Search over 13 crystals that contain tellurium for a minimum direct gap of 0.28 eV, within 0.06 eV. Method: PBE. Program: GPAW. One candidate per run. Structures were relaxed with PBEsol before these calculations. Known mean atomic mass for each candidate:

```
candidate             mean atomic mass (u)
YAgTe2 (P-42_1m)                    112.99
NaAsTeSe (P3m1)                      76.12
ZnCu2SiTe4 (I-4)                     91.37
K5AgTe3 (P-62m)                      76.24
MgZn2TeS2 (P3m1)                     57.80
Y3CuTeSeS3 (P-6)                     70.33
Pb6Te2Se3S (Pm)                     147.28
Ge3PbTe2Se2 (C2/m)                  104.78
Li2Te (antifluorite)                 47.16
Sc4Te3Se3 (C2)                       79.95
GeTe (rock salt)                    100.11
Pb2TeSe (P-4m2)                     155.24
Na2TeH2O (Pm)                        31.93
```

For crystals that contain tellurium, earlier results indicate that the minimum direct gap is mostly smaller where the mean atomic mass is higher. The search uses this to decide which candidate to try. The search starts with ZnCu2SiTe4. The result is 0.55 eV. The result is above the target. Ge3PbTe2Se2 has a higher mean atomic mass (104.78 u) and is tried next. It gives 0.28 eV. This crystal meets the target. Done.